### Finding the biaxial strain in the (001) plane that gives InS (C2/m) the wanted maximum zone-centre phonon frequency without LO shift

Using CP2K with revPBE+D3(BJ), I searched for the biaxial strain in the (001) plane at which the maximum zone-centre phonon frequency without LO shift of InS (C2/m) comes to 295.44 cm⁻¹, within 0.50 cm⁻¹. For this check, the available settings are -1, -0.5, 0, +0.5 and +1 %, so the answer has to come from one of those.

At 0 % the result is 298.17 cm⁻¹.

That's too high, and one run doesn't show which way to go, so the next is at +0.5 %. It gives 295.53 cm⁻¹. Close enough to the target of 295.44 cm⁻¹. Done after two runs.